# Computational screening of bismuth-doped crystals by maximum gap near the Fermi level

We seek, among 11 bismuth-doped crystals, a crystal whose maximum gap near the Fermi level equals 2.792 eV to within 0.100 eV. Each candidate is computed in turn with HSE06 in the unnamed plane-wave code. From earlier calculations, the change in volume per atom of every candidate is already known and is given in the following table.

| candidate | crystal structure | defect | change in volume (%) |
|---|---|---|---|
| CdSiP2 | I-42d | Bi-doped, cell of 40 atoms | 1.3 |
| CaTiGeO5 | C2/c | Bi-doped, cell of 32 atoms | 2.7 |
| ScTaO4 | P2/c | Bi-doped, cell of 24 atoms | 1.8 |
| AuSbTe | C2/c | Bi-doped, cell of 36 atoms | -0.8 |
| ZrO2 | P2_1/c | Bi-doped, cell of 48 atoms | 1.2 |
| ZnTe | wurtzite | Bi-doped, cell of 36 atoms | 2.7 |
| In4CuAg3Te8 | P-4 | Bi-doped, cell of 32 atoms | 0.3 |
| Al2CuAgTe4 | I-4 | Bi-doped, cell of 32 atoms | 0.5 |
| Cu2HgSiTe4 | I-42m | Bi-doped, cell of 32 atoms | 0.5 |
| MgTe | R3m | Bi-doped, cell of 42 atoms | 0.6 |
| Al2O3 | R-3c | Bi-doped, cell of 70 atoms | 3.1 |

Guided by earlier results for bismuth-doped crystals, in which a larger change in volume per atom mostly accompanies a larger maximum gap near the Fermi level, the search picks candidates accordingly.

The calculation for Bi-doped AuSbTe comes first and returns 0.280 eV. A larger change in volume per atom is needed, and Bi-doped ZrO2 (1.2 %) is calculated next, returning 2.831 eV. Since this agrees with the target of 2.792 eV, the search ends with this crystal.